In this example, the question is which of 15 crystals that contain cadmium has an elastic constant C13 of 51 GPa, within 2 GPa. We calculate the elastic constant C13 for one candidate at a time, using r2SCAN in VASP.

From earlier calculations we already know the mean nearest-neighbour distance of each candidate. The table lists them.

\begin{tabular}{lrr}
\hline
candidate & structure & mean nearest-neighbour distance (Å) \\
\hline
CdAs2O6 & P-31m & 1.890 \\
In2CdS4 & I-4 & 2.489 \\
In2CdSiAs4 & I-42m & 2.473 \\
MgCdSe2 & R3m & 2.593 \\
Cd3BN3 & P4/mmm & 1.895 \\
SrCdO2 & P4/mmm & 2.464 \\
MgCdSe2 & P-3m1 & 2.788 \\
CdSnSb2 & I-42d & 2.830 \\
CdCuAgSiSe4 & I-4 & 2.404 \\
In2CdTe4 & I-4 & 2.822 \\
SrCd2P2 & P-3m1 & 2.740 \\
CdPbP2 & I-42d & 2.590 \\
In2CdSe4 & I-4 & 2.616 \\
Cd4Te3Se & P-4m2 & 2.781 \\
Cd2TeS & P3m1 & 2.625 \\
\hline
\end{tabular}

For crystals that contain cadmium, earlier results show a common pattern: when the mean nearest-neighbour distance is larger, the elastic constant C13 is mostly lower. Let's use that to pick candidates.

First on the list is Cd4Te3Se, which gives an elastic constant C13 of 37 GPa. This is too low, so a crystal with a smaller mean nearest-neighbour distance is taken next: CdPbP2, with 2.590 Å. It gives 45 GPa. A straight line through the last two results puts the target at a mean nearest-neighbour distance of about 2.447 Å. Among the crystals left, SrCdO2 comes nearest (2.464 Å), and it gives 64 GPa. Because the result is too high, we choose In2CdS4, whose mean nearest-neighbour distance of 2.489 Å is larger. Its result is 27 GPa. Because the result is too low, we choose In2CdSiAs4, whose mean nearest-neighbour distance of 2.473 Å is smaller. Its result is 50 GPa. This crystal matches the target, which ends the search after five runs.